# Density across crystals that contain carbon

We look for a crystal among 10 crystals that contain carbon with a density of 5.2 g/cm³. A deviation of up to 0.4 g/cm³ is accepted. Each candidate is calculated separately with the unnamed plane-wave code at the PBEsol level.

For all candidates, the mean atomic mass is known in advance:

```
candidate	mean atomic mass (u)
Ti4C3N (R-3m)	30
SiSn2CO8 (P3m1)	34
WMoC (I-4m2)	97
Zr3CN (R-3)	60
MoSiC2 (P-4m2)	37
Si6GeC (R3m)	32
MnNiC2O6 (R-3)	23
Ta2VCN2 (P3m1)	75
Hf3W3C5 (Cm)	104
Hf2VCN2 (P3m1)	75
```

We pick candidates using earlier results for crystals that contain carbon. In that group, mean atomic masses and densities mostly rise together.

We start with Zr3CN. The result is 6.8 g/cm³. Since the value is too high, we look for a lower mean atomic mass. MoSiC2 has 37 u. It gives 5.3 g/cm³. This crystal matches the target within the tolerance. The search is done.